# Which of the crystals that contain niobium has the wanted maximum zone-centre phonon frequency without LO shift

The question: which of 9 crystals that contain niobium has a maximum zone-centre phonon frequency without LO shift of 394 cm⁻¹, within 20 cm⁻¹? The maximum zone-centre phonon frequency without LO shift is calculated with PET-OMAD-S in UPET, for one candidate at a time. We start from known values. Earlier calculations give the mean nearest-neighbour distance listed here for each candidate.

| candidate | structure | mean nearest-neighbour distance (Å) |
|---|---|---|
| YNbSi4 | Amm2 | 2.5610 |
| TiNbAl10 | R-3 | 2.7453 |
| YNbSi2 | Pmc2_1 | 2.5711 |
| TiNb2Re | P2/m | 2.7045 |
| TaNb2Al7Cu | Cm | 2.6708 |
| TaNbC | P3m1 | 2.1782 |
| TaNbV2O10 | Pm | 1.7817 |
| Nb2PtIrMo4 | Pm | 2.5615 |
| NbCu | P4/mmm | 2.7355 |

Among crystals that contain niobium, a larger mean nearest-neighbour distance mostly goes with a lower maximum zone-centre phonon frequency without LO shift. We use this to choose the next candidate. YNbSi4 comes first. Its maximum zone-centre phonon frequency without LO shift is 445 cm⁻¹. The result is above the target. We move to TaNb2Al7Cu, with a larger mean nearest-neighbour distance of 2.6708 Å. Its result is 368 cm⁻¹. A straight line through the last two results puts the target at a mean nearest-neighbour distance of about 2.6337 Å. Of the candidates left, YNbSi2 comes nearest, at 2.5711 Å, and it gave 397 cm⁻¹. The search ends here. This crystal is the one.